Choosing the biaxial strain in the (10-10) plane to tune the density of TaMo2N3 (P-3m1)

Question: which biaxial strain in the (10-10) plane gives TaMo2N3 (P-3m1) a density of 10.91 g/cm³, to within 0.02 g/cm³? Runs with UPET 0.3.1 at the PET-OMat-S level settle it. The possible settings are -1.5, -0.75, 0, +0.75 and +1.5 %, and no others.

The run at 0 % comes first and gives 11.12 g/cm³.

+1.5 % is run next, because the value is too high and stretching a crystal usually lowers its density. It gives 10.91 g/cm³. That is within tolerance, so no further run is needed. The search took two runs.